### On the pressure required for a given mean nearest-neighbour distance of SiO2 (Pa-3)

This problem asks for the pressure that brings the mean nearest-neighbour distance of SiO2 (Pa-3) to 1.815 Å, within 0.001 Å. Each run is a vdW-DF3-opt1 calculation in Quantum ESPRESSO 7.5. A run may be performed at each of the settings 0, 1.5, 3 and 6 GPa, but at no other setting.

The initial calculation at 0 GPa yields 1.826 Å. With the value too high, the choice of the next setting follows from physics: pressure usually brings the atoms closer together. The run at 3 GPa gives 1.820 Å.

Drawing a straight line through the last two points puts the target near 5.5 GPa. The next run is therefore made at 6 GPa, the nearest available setting, and gives 1.815 Å. This is within the tolerance, and the search ends here.